# Exercise: a search through crystals of three elements for a chosen band gap

The task is to find, among 16 crystals of three elements, a crystal whose band gap is 2.258 eV within 0.200 eV. We use PBE in ABINIT 10.8.3 and calculate one candidate after the other. For the geometry, we used structures that had already been relaxed with LDA.

The following table gives the known mean atomic mass for each candidate.

| candidate | mean atomic mass (u) |
|---|---|
| TaSbO5 (Pm) | 55 |
| GaAgTe2 (I-42d) | 108 |
| ScInO3 (P6_3/mmc) | 42 |
| GaPO4 (C222_1) | 27 |
| Cd2TeS (P-4m2) | 96 |
| TaWC2 (P3m1) | 97 |
| Pd2Pt4Ge3 (Amm2) | 135 |
| Ba4I5Cl3 (Pm) | 108 |
| GaAlN2 (Pmc2_1) | 31 |
| TiTaSi4 (Pmma) | 57 |
| Hf5GeN8 (Pm) | 77 |
| Zn2TeSe (P3m1) | 84 |
| TaNbO5 (Pm) | 51 |
| NbWMo (Fmm2) | 124 |
| MgZnO2 (R3m) | 30 |
| Al5GaN6 (R3) | 24 |

Among crystals of three elements, earlier results show the band gap mostly falling as the mean atomic mass rises: a higher mean atomic mass usually means a smaller band gap. This guides the search.

First we calculate Al5GaN6 and obtain 3.932 eV. We need a lower result, which points to a higher mean atomic mass. TiTaSi4, with 57 u, gives 0.000 eV. Fitting a straight line through the last two results, the target lies near a mean atomic mass of 38 u. So we try ScInO3, with a mean atomic mass of 42 u, and obtain 2.582 eV. From a linear estimate based on the last two runs, the target should lie at a mean atomic mass near 44 u. The closest candidate left is TaNbO5, with 51 u. Its result is 2.141 eV. That meets the target of 2.258 eV within the tolerance, so this is the crystal we wanted.